Identification of a crystal with a target elastic constant C44 among crystals that contain iodine

For a set of 10 crystals that contain iodine, a candidate with an elastic constant C44 of 12.67 GPa, within 0.70 GPa, was sought. The calculations were performed with VASP and PBE, one candidate at a time. Earlier calculations provide the volume per atom for every candidate. These values are given below.

```
candidate          volume per atom (Å³)
CsCaIBr2 (P4/mmm)                41.720
Tl2IBr (P4/mmm)                  36.265
Hf2Si2PI (P4mm)                  19.976
Mg2AsI (R3m)                     33.129
Na3SI (Pm-3m)                    30.102
CuI (wurtzite)                   28.119
Na3ICl2 (P-3m1)                  26.685
TlI (CsCl type)                  39.354
Na6IBrO2 (P4/mmm)                20.439
CsTlI2 (P4/mmm)                  44.784
```

For crystals that contain iodine, earlier results indicate that the elastic constant C44 is mostly lower when the volume per atom is larger. This relation was applied in selecting the candidates. The calculation for Hf2Si2PI, chosen as the first candidate, yielded 34.28 GPa. The result lay above the target. Accordingly, a candidate with a larger volume per atom was selected, namely Tl2IBr (36.265 Å³), which gave 2.46 GPa. Fitting a straight line to the last two results pointed to a volume per atom of about 31.038 Å³. Next was Na3SI, with 30.102 Å³, the nearest available. Result: 8.15 GPa. A straight line through the last two results put the target at a volume per atom of about 25.206 Å³. Of the candidates left, Na3ICl2 came nearest, at 26.685 Å³, and gave 13.16 GPa. With 13.16 GPa, Na3ICl2 satisfies the target of 12.67 GPa, and the search was concluded after four runs.